Which of the crystals of space group Pmm2 comes closest to a target maximum zone-centre phonon frequency without LO shift

Which of these 10 crystals of space group Pmm2 has a maximum zone-centre phonon frequency without LO shift of 597.8 cm⁻¹, give or take 20.0 cm⁻¹? One candidate at a time, CHGNet 0.3.0 calculations in the chgnet package answer that. Here is the mean nearest-neighbour distance for each candidate, taken from earlier calculations:

```
candidate  mean nearest-neighbour distance (Å)
Zr2HfMoO8                               2.0832
Ga4As3P                                 2.4222
HfNb3O8                                 2.0429
MoTe3O12                                1.9031
W3MoO12                                 1.8698
HfV3O8                                  1.8843
Zr2HfNbO8                               2.0736
Hf11VO24                                2.0207
WSnO5                                   1.9130
SnPbTe2                                 3.1333
```

To pick the next candidate, it helps that earlier results for crystals of space group Pmm2 show the maximum zone-centre phonon frequency without LO shift mostly falling as the mean nearest-neighbour distance rises: a larger mean nearest-neighbour distance tends to mean a lower maximum zone-centre phonon frequency without LO shift.

A first run on W3MoO12 yields 1022.6 cm⁻¹. To bring the value down, Zr2HfMoO8 is next, as its mean nearest-neighbour distance is larger (2.0832 Å). The result is 589.8 cm⁻¹. Close enough: this is the crystal that was wanted.